Locating the isotropic strain at which LuCuSe2 (R-3m) attains a required shortest interatomic distance

Using the unnamed code with PBE, we determined which isotropic strain brings the shortest interatomic distance of LuCuSe2 (R-3m) to 2.752 Å, allowing a deviation of 0.001 Å. Runs are available at -0.88, 0, +0.96, +1.06 and +3.08 % and at no other settings.

The first run, at 0 %, gives 2.719 Å. The value obtained so far is too low. Since stretching the lattice lengthens the bonds, the next run was made at +0.96 %, which gives 2.752 Å. With the target of 2.752 Å now matched within the tolerance, the search ends after two runs.